**Searching crystals of three elements for one with a wanted Sommerfeld coefficient**

Finding which of the 12 crystals of three elements has a Sommerfeld coefficient of 1.9 mJ/(K²·mol of atoms), within 0.1 mJ/(K²·mol of atoms), meant calculating the candidates one after the other, which I did with PBEsol+DMFT in w2dynamics. I should add that the structures used here had already been relaxed with r2SCAN. The calculations assume a paramagnet at 600 K.

The following table gives the quasiparticle mass enhancement of all the candidates, as found in earlier calculations.

\begin{tabular}{lr}
\hline
candidate & mass enhancement \\
\hline
ZrMoN2 (P-6m2) & 1.053 \\
AlCoGe (half-Heusler) & 1.244 \\
Ti2CN (Pnnm) & 1.094 \\
PdPt3Si4 (Pm) & 1.003 \\
TiSiGe (F222) & 1.106 \\
AlNi2Cu (P4/mmm) & 1.228 \\
ScVN2 (R-3m) & 1.606 \\
Ni5AuSn6 (R-3) & 1.201 \\
NbAl5Ni4 (P4/mmm) & 1.151 \\
NiBiO3 (Imma) & 2.652 \\
TaMoN2 (Pmm2) & 1.091 \\
CuPtMo2 (Pmm2) & 1.098 \\
\hline
\end{tabular}

The choice was guided by earlier results for crystals of three elements, where those with a larger quasiparticle mass enhancement mostly also have a larger Sommerfeld coefficient. To begin with I took TiSiGe, which gave 1.0 mJ/(K²·mol of atoms). That is too low, so next I took a crystal with a larger quasiparticle mass enhancement: ScVN2, whose quasiparticle mass enhancement is 1.606. It gave 1.8 mJ/(K²·mol of atoms). This is therefore the crystal the search was meant to find, reached after two runs.